The question here is at which pressure the density of Mg2C3 (Pnnm) comes to 2.499 g/cm³, to within 0.010 g/cm³. Calculations with PBEsol in GPAW are used to find it. The settings open to us are limited to 0, 3, 6 and 12 GPa, so only these can be considered.

The first run, at 0 GPa, gives 2.251 g/cm³. The result is too low. Physics helps with the next choice here: pressure raises the density. Following this, we move to 3 GPa, which gives 2.321 g/cm³.

Fitting a straight line to the last two points, we expect the target at roughly 10.6 GPa. The closest available choice, 12 GPa, yields 2.502 g/cm³. That lies close enough to the target of 2.499 g/cm³, and the search is complete after three runs.